### Finding the strain along [1-100] under uniaxial stress that gives Al2CS (R3m) the desired volume per atom

The aim here is to find the strain along [1-100] under uniaxial stress at which the volume per atom of Al2CS (R3m) reaches 15.636 Å³ within 0.009 Å³, using PBE calculations in the unnamed plane-wave code. Runs are available at -1, -0.5, 0, +0.5 and +1 % and at no other settings, which means the setting in question can only be one of these.

At 0 %, the first value obtained is 15.723 Å³. It is known that stretching a crystal usually gives it more volume. With the current value too high, this pointed the search toward -0.5 %, and the run there gave 15.680 Å³. A linear estimate from the last two results places the target near -1.01 %. The closest setting available is -1 %, where the value is 15.637 Å³. That is close enough to 15.636 Å³ to fall within the tolerance, and no further runs were needed.